### Selection among crystals that contain selenium by elastic constant C11

Among 9 crystals that contain selenium, one with an elastic constant C11 of 79.5 GPa to within 2.0 GPa is sought. Candidates are calculated one after another, using CHGNet 0.3.0+D3(BJ) in the chgnet package.

Earlier calculations give the following values of mean nearest-neighbour distance for the candidates.

```
candidate  structure  mean nearest-neighbour distance (Å)
ZnHgSeS         P3m1                                2.424
Al2SeS         P-3m1                                2.379
Mg2SeS           R3m                                2.461
Hg2SeS           R3m                                2.585
MgZnSeS         P3m1                                2.382
HfSe2      CdI2 type                                2.660
Cd2SeS           R3m                                2.561
Bi2Te2Se        R-3m                                3.053
Zn2SeS           R3m                                2.360
```

Earlier results show that for crystals that contain selenium the elastic constant C11 is mostly lower when the mean nearest-neighbour distance is larger. The choice of candidates follows this trend. For the first candidate, MgZnSeS, the elastic constant C11 comes out as 73.2 GPa. As the result lies below the target, Zn2SeS is chosen next for its smaller mean nearest-neighbour distance of 2.360 Å. It yields 107.0 GPa. This is above the target, so a crystal with a larger mean nearest-neighbour distance is taken next: Al2SeS, with a mean nearest-neighbour distance of 2.379 Å. It gives 92.7 GPa. The search concludes with no crystal identified. By the guiding rule and the values obtained in three runs, the mean nearest-neighbour distance of the wanted crystal should lie between 2.379 Å and 2.382 Å. Among the candidates not yet tried, none has a mean nearest-neighbour distance in that range. Of the results, MgZnSeS came closest, at 73.2 GPa.